In this section I try to find which of 10 crystals of space group Fm-3m that contain nitrogen has a mean nearest-neighbour distance of 1.61 Å to within 0.03 Å, calculating the mean nearest-neighbour distance of one candidate after another with PBE in VASP. The table below lists the known mean atomic mass of all the candidates.

| candidate | mean atomic mass (u) |
|---|---|
| Ga8PN7 | 42.9 |
| Ti6AlTlN2 | 54.7 |
| Sr6BiAsN2 | 83.8 |
| Cs2CdFeSi6N6 | 42.9 |
| Cs2CdFeC6N6 | 36.9 |
| Mn6FeIrN2 | 60.6 |
| AlFe6SbN2 | 51.2 |
| Sr6BiPN2 | 79.4 |
| Sr6BiSbN2 | 88.4 |
| Ga8P7N | 49.3 |

For crystals of space group Fm-3m that contain nitrogen, earlier results indicate that a higher mean atomic mass usually goes together with a larger mean nearest-neighbour distance. This helped in deciding which candidate to try.

The first calculation was done for Sr6BiSbN2, and the result is 2.83 Å. As this is too high, a crystal with a lower mean atomic mass was needed, so Cs2CdFeC6N6 (mean atomic mass of 36.9 u) came next and gave 1.63 Å. Since this result lies within the tolerance, this crystal is the one being looked for, and the search was complete after two runs.